This page records a search among 9 crystals that contain tin for a band gap of 1.4 eV, within 0.1 eV. Each candidate is calculated in turn with r2SCAN+rVV10 in VASP. All structures had been relaxed beforehand, with PBE.

The table below gives the known mean atomic mass of every candidate.

```
candidate  structure  mean atomic mass (u)
Ba2RuSnO6     P4/mmm                 59.04
HfSi2SnO8      I-4m2                 40.11
SnO2          P6_222                 50.24
ZnSnO3          C2/m                 46.42
Si2SnO6         C222                 30.10
Cd2SnO4         Imma                 58.22
CdAg2Sn         P3m1                111.72
ZnCdSn2O6         R3                 51.12
Ge5Sn7          P3m1                 99.51
```

For crystals that contain tin, earlier results indicate that the band gap is mostly smaller when the mean atomic mass is higher. This trend was applied when selecting candidates. A first calculation for Ba2RuSnO6 yields 0.0 eV. Too low a value is found, so the search moves to a lower mean atomic mass. For Si2SnO6, with 30.10 u, 3.7 eV is obtained. Following a straight line through the last two results, a mean atomic mass of about 48.09 u should fit. ZnSnO3, with 46.42 u, is the nearest remaining and gives 1.1 eV. The linear estimate from the last two results is a mean atomic mass of about 44.54 u. The remaining candidate nearest to that is HfSi2SnO8, at 40.11 u, and it gave 3.2 eV. Search outcome: no match. According to the guiding rule and the values computed so far, the wanted crystal should have a mean atomic mass in the range 40.11 u to 46.42 u. No candidate left untested falls within this range. The closest value, 1.1 eV, was given by ZnSnO3.